# ZnCdTeSe (P3m1): finding the strain along [1-100] under uniaxial stress that gives the wanted mean nearest-neighbour distance

Our target is a mean nearest-neighbour distance of 2.552 Å for ZnCdTeSe (P3m1), within 0.001 Å. We vary the strain along [1-100] under uniaxial stress and calculate each setting with PET-MAD-S 1.6 in UPET. At present the workflow accepts just the settings -4.5, -3, -1.5 and 0 %.

We begin with a run at 0 %, which gives 2.558 Å.

The result so far is too high. Since stretching a crystal usually moves its atoms apart, the search moves to -3 %, which gives 2.545 Å.

A linear estimate from the last two runs puts the target near -1.4 %. We run the nearest available setting, -1.5 %, and get 2.551 Å.

This lies within the tolerance, and the search closes after three runs.